# Target minimum direct gap for GaInN2 (P3m1): scan of pressure

At which pressure does the minimum direct gap of GaInN2 (P3m1) reach 0.341 eV within 0.009 eV? Determined by calculations with PBE in VASP. Only the settings 0, 2, 4, 6 and 8 GPa are available for runs.

Starting at 0 GPa, the result is 0.205 eV. The first run used the extreme setting, and its value was too low, so only settings on one side remain. Next is 4 GPa, giving 0.301 eV. A straight line through the last two results points to about 5.7 GPa. The nearest setting, 6 GPa, gives 0.344 eV. With 0.344 eV at 6 GPa, the target of 0.341 eV is met after three runs.